At which shear strain between [001] and [110] does the band gap of GaP (zinc blende) reach 1.962 eV, within 0.020 eV? Calculations with HLE17 in VASP are used to find out. All structures had been relaxed with r2SCAN before these calculations. The accessible settings are limited to 0, +1.5, +3 and +4.5 %.

The first run, at 0 %, gives 2.168 eV.

A value too high at the extreme setting leaves settings on one side only. Of these, +1.5 % comes next. Its result is 2.109 eV.

The last two runs, joined by a straight line, meet the target near +5.2 %. Of the available settings, +4.5 % is closest. It gives 1.793 eV.

A linear estimate from the last two results puts the target near +2.9 %. The closest setting available, +3 %, gives 1.958 eV.

This is within the tolerance, and the search ends.

All runs are collected in the following table, in chronological order.

| strain (%) | band gap (eV) |
|---|---|
| 0 | 2.168 |
| 1.5 | 2.109 |
| 4.5 | 1.793 |
| 3 | 1.958 |